### SrRuO3 (Pnma): volume per atom against biaxial strain in the (100) plane

Task: find the biaxial strain in the (100) plane at which the volume per atom of SrRuO3 (Pnma) reaches 11.91 Å³, within 0.02 Å³. Calculations with PBEsol in VASP. Runs are available only at -2.4, -1.2, 0, +1.2 and +2.4 %.

Start at 0 %. Result: 11.86 Å³. +1.2 % was chosen next because stretching a crystal usually gives it more volume and the value so far is too low. It gives 11.98 Å³. Between 0 % and +1.2 %, which are neighbours among the available settings, the result passes 11.91 Å³, but neither run is within tolerance. Best available: 0 %, 11.86 Å³. Estimated crossing by linear interpolation: about +0.5 %.